## Selecting a crystal from the crystals with the rock-salt structure by its lattice parameter a

Calculations with UPET at the PET-OMat-S level were carried out candidate by candidate to find which of 12 crystals with the rock-salt structure has a lattice parameter a of 5.2257 Å within 0.0400 Å.

The following table lists the mean atomic mass, already known, for each of the candidates.

| candidate | mean atomic mass (u) |
|---|---|
| DyAs | 118.71 |
| SiSn | 73.40 |
| SnAs | 96.82 |
| SrSe | 83.30 |
| AgF | 63.43 |
| LiC | 9.48 |
| LiCl | 21.20 |
| GaSb | 95.74 |
| ScS | 38.51 |
| HfB | 94.65 |
| PtTe | 161.34 |
| InAu | 155.89 |

Since earlier results for crystals with the rock-salt structure show that a higher mean atomic mass mostly goes with a larger lattice parameter a, the candidates are chosen with this in mind.

For the first candidate, PtTe, the calculation gives 5.5804 Å.

With the result above the target, we turned to DyAs, whose mean atomic mass of 118.71 u is lower, and found 5.8233 Å.

For DyAs, the result moved away from the target rather than toward it, indicating that more than the mean atomic mass is at play. As the result is too high, SiSn was taken next because of its lower mean atomic mass, 73.40 u, and it gives 5.6601 Å.

As the result is too high, ScS was taken next because of its lower mean atomic mass, 38.51 u, and it gives 5.2215 Å.

This crystal is therefore the one that was looked for, and the search ends after four runs.